**Searching crystals of three elements for a target mean nearest-neighbour distance**

This search goes through 8 crystals of three elements until one reaches a mean nearest-neighbour distance of 2.655 Å within 0.030 Å. Calculations use PET-OMat-S in UPET 0.3.1, one candidate at a time. The candidates and their known mean atomic masses are listed here.

```
candidate         mean atomic mass (u)
TaBiO4 (P-4m2)                      76
Ru4SiGe (P-6m2)                     84
ZnBe4Cu (F-43m)                     27
Sr2RhO4 (I4/mmm)                    49
TiCrN (Cmmm)                        38
ScGaN2 (C2/m)                       36
SnSiO4 (P6_3)                       35
Ta2W2Mo (Cm)                       165
```

Earlier results for crystals of three elements show that those with a higher mean atomic mass mostly have a larger mean nearest-neighbour distance. This guides the choice of the next candidate.

We start with TaBiO4. Its mean nearest-neighbour distance comes out as 2.142 Å. Since the value is too low, we choose Ta2W2Mo, whose mean atomic mass is higher at 165 u. The result is 2.768 Å. The result is above the target. We move to a lower mean atomic mass and try Ru4SiGe (84 u), which gives 2.502 Å. Status: no hit. The results collected so far and the search rule narrow the mean atomic mass of the wanted crystal to between 84 u and 165 u. None of the candidates not yet run lies inside this window. The closest value was 2.768 Å, for Ta2W2Mo.